Controlling the band gap of SrCaTi2O6 (Cmmm) with the biaxial strain in the (001) plane: a worked exercise

The band gap of SrCaTi2O6 (Cmmm) depends on the biaxial strain in the (001) plane. We look for the biaxial strain in the (001) plane at which it equals 2.265 eV, within 0.007 eV. All runs use r2SCAN in the unnamed code. The calculations are limited to the settings -2, -1, 0, +1 and +2 %.

Start with a run at +2 %. This gives 2.228 eV. A first result below the target at the outermost setting leaves only one direction open. The search therefore turns to 0 % and finds 2.299 eV. A straight line through the last two runs reaches the target at about +1.0 %. The nearest available setting is +1 %. It gives 2.262 eV. This lies within the tolerance, so we are done.